### Grüneisen parameter as a criterion for choosing among crystals that contain palladium

This entry searches 15 crystals that contain palladium for a Grüneisen parameter of 1.2, allowing a deviation of 0.1. Each candidate is calculated separately with PBEsol in VASP 6.6.1.

The table below gives, for each candidate, the bulk modulus obtained in earlier calculations.

\begin{tabular}{lr}
\hline
candidate & bulk modulus (GPa) \\
\hline
PdSbS (P2\_13) & 106.20 \\
Cs3RbPd2C4 (Cm) & 33.18 \\
TiPdSi (Pnma) & 182.35 \\
TiAlPd2 (Heusler) & 175.55 \\
NbPd3 (I4/mmm) & 229.26 \\
AgPd (P4/mmm) & 157.72 \\
Li2GaPd (F-43m) & 76.57 \\
LiMgPdSn (F-43m) & 83.42 \\
SrPd (Cmcm) & 43.64 \\
ScPd2Sn (Heusler) & 142.29 \\
CaPd2P2 (Fmmm) & 127.59 \\
CuPdSb2 (P-3m1) & 104.95 \\
CaPd5 (P6/mmm) & 137.42 \\
HfPdSn (half-Heusler) & 138.42 \\
LiGa2Pd (Heusler) & 98.91 \\
\hline
\end{tabular}

The choice follows a trend seen in earlier results for crystals that contain palladium, in which a higher bulk modulus mostly goes with a larger Grüneisen parameter. For CaPd2P2, the first candidate, the calculation yields 2.2. The value lies above the target. The search therefore turns to Cs3RbPd2C4, whose bulk modulus of 33.18 GPa is lower, and obtains 1.2. This crystal therefore meets the requirement, and the search ends.